# Setting the lattice parameter c of AuC6 (P6/mmm) through the choice of pressure

The task is to find the pressure that puts the lattice parameter c of AuC6 (P6/mmm) at 4.5963 Å, with a tolerance of 0.0200 Å. We calculate with PBEsol, using VASP. The available settings are 3, 6, 9 and 12 GPa. There are no runs at any other setting.

The first calculation, at 6 GPa, yields 4.8219 Å. The value so far is too high. Since pressure usually shortens the lattice parameters, the next setting to try is 9 GPa, on the side that this points to. It gives 4.6953 Å.

A straight line through the last two runs reaches the target at about 11.3 GPa. The nearest available setting is 12 GPa, which gives 4.5912 Å. That is close enough to 4.5963 Å, within the tolerance, so the search ends after three runs.